## Selecting from crystals that contain bromine by density

Which of 10 crystals that contain bromine has a density of 6.5 g/cm³, within 0.3 g/cm³? We calculate the density one candidate at a time with PBE in Quantum ESPRESSO 7.5. The table below lists the known mean atomic mass of each candidate.

<table>
<tr><th>candidate</th><th>structure</th><th>mean atomic mass (u)</th></tr>
<tr><td>Bi4SbBrO4</td><td>C2/m</td><td>110.16</td></tr>
<tr><td>Sr2H2BrCl</td><td>P4mm</td><td>48.77</td></tr>
<tr><td>Cs2ZnCdBr3Cl3</td><td>P3m1</td><td>78.97</td></tr>
<tr><td>Mg4PTe2Br</td><td>Pmm2</td><td>57.91</td></tr>
<tr><td>CsTiBr3</td><td>P6_3/mmc</td><td>84.10</td></tr>
<tr><td>Cs2SnPbBr6</td><td>P4/mmm</td><td>107.12</td></tr>
<tr><td>K2BrCl</td><td>R-3m</td><td>48.39</td></tr>
<tr><td>CsPbIBr2</td><td>P4/mmm</td><td>125.36</td></tr>
<tr><td>K5Br2N</td><td>P4/mmm</td><td>46.16</td></tr>
<tr><td>Ta4BrN</td><td>P4mm</td><td>136.29</td></tr>
</table>

Among crystals that contain bromine, a higher mean atomic mass mostly goes with a higher density, according to earlier results. This guides our choice of candidates.

First we compute K5Br2N and find a density of 2.3 g/cm³. We need a higher mean atomic mass and take CsTiBr3, with 84.10 u. It returns 4.2 g/cm³. A linear estimate from the last two results suggests a mean atomic mass of roughly 130.03 u. The closest remaining candidate is CsPbIBr2 (125.36 u), which yields 4.5 g/cm³. The result falls short of the target. Next comes Ta4BrN, whose mean atomic mass is higher at 136.29 u, and it yields 13.3 g/cm³. After four runs, the search stops short of the target of 6.5 g/cm³. Together, the rule and the results place the mean atomic mass between 125.36 u and 136.29 u, but no untried candidate lies in that interval. CsPbIBr2 comes closest, at 4.5 g/cm³.